Among 12 films that contain sulfur, we seek one with an ionisation energy of 7.2 eV to within 0.1 eV, calculating the ionisation energy with LDA in VASP for one candidate at a time.

Earlier calculations provide the mean nearest-neighbour distance for every candidate, as summarised in the following table.

| candidate | crystal structure | film | mean nearest-neighbour distance (Å) |
|---|---|---|---|
| CdS(001) | rock salt | 10.8 Å | 2.628 |
| MgSnSeS(11-20) | R3m | 3.9 Å | 2.484 |
| BaS(110) | rock salt | 17.8 Å | 3.068 |
| HfSnS3(010) | Pnma | 7.4 Å | 2.404 |
| Zn4SeS3(11-20) | P3m1 | 9.5 Å | 2.273 |
| Si5S2O8(001) | – | 9 Å, S at the surface | 1.655 |
| Pb5SeS4(110) | I4/mmm | 11.8 Å | 2.767 |
| BiSb3Te4S2(010) | Cm | 4.2 Å | 2.617 |
| ZrSnS4(110) | Imma | 7.6 Å | 2.433 |
| MgZn4S5(11-20) | R3m | 3.8 Å | 2.226 |
| MgS(10-10) | P6_3mc | 3.4 Å | 2.331 |
| CdHgTeS(11-20) | P3m1 | 4.3 Å | 2.502 |

The choice of candidates is guided by the observation, from earlier results for films that contain sulfur, that a larger mean nearest-neighbour distance tends to coincide with a lower ionisation energy.

We begin with MgSnSeS(11-20), for which the ionisation energy is 5.4 eV.

Since the result lies below the target, the next candidate should have a smaller mean nearest-neighbour distance. The choice is Si5S2O8(001) (1.655 Å), giving 7.2 eV.

Agreement with 7.2 eV is achieved within the tolerance, identifying this crystal as the one sought.